Finding a crystal of the desired minimum direct gap among films with (100) faces

Calculations with PBEsol in the unnamed plane-wave code were made one candidate at a time to find which of 10 films with (100) faces had a minimum direct gap of 1.84 eV, with a tolerance of 0.10 eV. Values of the mean nearest-neighbour distance, known for each candidate from earlier work, are given in the table below.

```
candidate        crystal structure    film  mean nearest-neighbour distance (Å)
InAgS2(100)                 Pna2_1  10.5 Å                                2.430
GeO2(100)                   rutile  17.7 Å                                1.869
Cd4HgTe4Se(100)               Imm2   4.5 Å                                2.678
BaZn2P2(100)                I4/mmm   7.9 Å                                2.517
PbSbS2Br(100)                 C2/m   6.8 Å                                2.627
HfSiO4(100)                 Pmn2_1   6.0 Å                                1.745
BaAgSeF(100)                P4/nmm   8.6 Å                                2.557
Ag3PSe4(100)                Pmn2_1   3.9 Å                                2.343
CaSO4(100)                    Cmcm   3.5 Å                                1.632
ZnHgSe2(100)                Pna2_1  10.7 Å                                2.450
```

For films with (100) faces, earlier work had found that the minimum direct gap tended to be smaller when the mean nearest-neighbour distance was larger. This served as a guide in choosing candidates. For ZnHgSe2(100), the first candidate, the minimum direct gap was 0.85 eV. The result fell short of the target, and a candidate with a smaller mean nearest-neighbour distance was chosen, Ag3PSe4(100) at 2.343 Å. This gave 1.27 eV. Too low a value led to GeO2(100), whose mean nearest-neighbour distance of 1.869 Å was smaller. The calculation gave 1.85 eV. This crystal was therefore the one sought, and the search ended after three runs.